Which of the 13 crystals that contain nitrogen reaches a band gap of 3.0 eV, within 0.1 eV, follows from calculations with revPBE+D3 in GPAW 26.7.0, run for one candidate at a time. Before these calculations, a relaxation with PBE fixed the crystal structures.

Each candidate comes with a known mean atomic mass, given below.

| candidate | structure | mean atomic mass (u) |
|---|---|---|
| AlGaAsN | Pmm2 | 46.4 |
| AlInSbN | R3m | 69.4 |
| Si3N4 | Fd-3m | 20.0 |
| SiGe5N8 | R-3m | 35.9 |
| Al2GaInN4 | Pm | 36.8 |
| Ga4AsN3 | Pmm2 | 49.5 |
| Si2GeN4 | spinel | 26.4 |
| Ga4AsP2N | Pm | 53.7 |
| Al2Ga3In3N8 | P3m1 | 45.0 |
| GaInSbN | R3m | 80.1 |
| Al2Ga3InN6 | P-4m2 | 38.5 |
| Si2GeN4 | Pm | 26.4 |
| InBSbN | R3m | 65.3 |

For crystals that contain nitrogen, earlier results link a higher mean atomic mass to a smaller band gap in most cases. The choice of the next candidate follows this trend.

The first result, for GaInSbN, is 0.0 eV. Too low. A candidate with a lower mean atomic mass follows, namely Al2Ga3In3N8 at 45.0 u, and yields 0.5 eV. The result falls short of the target. The search moves to a lower mean atomic mass and takes Si3N4 (20.0 u), which gives 3.4 eV. The result exceeds the target. The search moves to a higher mean atomic mass and takes Si2GeN4 (spinel) (26.4 u), which gives 3.0 eV. This crystal is the one the search looks for, so the search stops here.